To find a density of 6.508 g/cm³, within 0.200 g/cm³, among 9 crystals with the cubic Laves structure, we evaluate the candidates one at a time with PBE in GPAW. The known mean atomic mass of the candidates is collected in the following table.

```
candidate	mean atomic mass (u)
ScNi2	54
CaNi2	52
CaPd2	84
CaPt2	143
ZrMn2	67
TaCu2	103
NbCo2	70
LaIr2	174
NbCr2	66
```

The search draws on a trend among crystals with the cubic Laves structure: in earlier results, those with a higher mean atomic mass mostly show a higher density.

1. A calculation for ZrMn2, the first candidate, yields 7.731 g/cm³.
2. That is too high, so the next candidate has a lower mean atomic mass: CaNi2, at 52 u. It gives 5.601 g/cm³.
3. From the last two results, a linear estimate places the target at a mean atomic mass of about 58 u. We choose ScNi2, whose mean atomic mass of 54 u is nearest, and obtain 6.534 g/cm³.

This crystal is the one the search looks for, so the search ends.